The aim here is to find the pressure at which Zn2SeS (P3m1) has a mean nearest-neighbour distance of 2.3483 Å, give or take 0.0010 Å, using calculations with PBE+D3 in Quantum ESPRESSO 7.5. Only certain settings are open to the calculations here, namely 0, 0.5, 1, 1.5 and 2 GPa.

At 0 GPa, the starting point, the result is 2.3589 Å.

At this point the value is too high. It is well established that pressure usually brings the atoms closer together, so 0.5 GPa is the sensible next step. It gives 2.3535 Å.

A straight line through the last two runs reaches the target at about 0.98 GPa. The nearest available setting is 1 GPa, which gives 2.3484 Å.

Close enough to the target of 2.3483 Å, that result ends the search.

For reference, all the runs are gathered in the table that follows, in the order they were made.

| pressure (GPa) | mean nearest-neighbour distance (Å) |
|---|---|
| 0 | 2.3589 |
| 0.5 | 2.3535 |
| 1 | 2.3484 |